### Crystals that contain silicon: search by longitudinal speed of sound

The task is to find, among 14 crystals that contain silicon, one with a longitudinal speed of sound within 0.2 km/s of 7.8 km/s. Each candidate requires a separate PBEsol calculation in the unnamed code. Known mean atomic mass of the candidates:

\begin{tabular}{lrr}
\hline
candidate & structure & mean atomic mass (u) \\
\hline
FeSi2 & P4/mmm & 37 \\
SiSn5 & P-3m1 & 104 \\
TiNbSi4 & F222 & 42 \\
Ti2RuSi2 & P4/mbm & 51 \\
HfMoSi & Ima2 & 101 \\
TiSiO4 & Cmmm & 23 \\
SiGePb6O2 & P4/mmm & 138 \\
Nb2CoSi2 & Immm & 60 \\
SnSiO4 & F-43m & 35 \\
Sr6SiGeO2 & P4/mmm & 66 \\
ZrTaSi & Ima2 & 100 \\
IrRuSiGe & P4mm & 99 \\
TiMoSiC & P6\_3mc & 46 \\
HfPtRuSi2 & I-4m2 & 106 \\
\hline
\end{tabular}

Rule from earlier results, limited to crystals that contain silicon: a higher mean atomic mass mostly goes with a lower longitudinal speed of sound. This rule guides the choice.

The first candidate is SiGePb6O2, with a longitudinal speed of sound of 3.1 km/s. Since the value lies below the target, Ti2RuSi2 is chosen for its lower mean atomic mass of 51 u. It yields 7.5 km/s. A linear estimate gives about 45 u for the mean atomic mass required. Among the candidates not yet calculated, TiMoSiC is closest at 46 u. Its result is 7.8 km/s. The tolerance is met, and this crystal is the one looked for. The search took three runs.